Locating the pressure that sets the mean nearest-neighbour distance of Na3Sb (P6_3/mmc)

The question was at which pressure the mean nearest-neighbour distance of Na3Sb (P6_3/mmc) comes to 3.086 Å, within 0.003 Å. We answered it with r2SCAN calculations in VASP. The calculations are limited to 0, 0.5, 1 and 1.5 GPa.

A first calculation at 0 GPa yielded 3.111 Å. So far the result is too high. It is known that pressure usually brings the atoms closer together. The search therefore moves to 1 GPa. There the value is 3.065 Å.

The last two runs define a straight line that meets the target at roughly 0.54 GPa. The nearest setting we could use was 0.5 GPa, and it gave 3.085 Å. This meets the tolerance. In total, the search required three runs.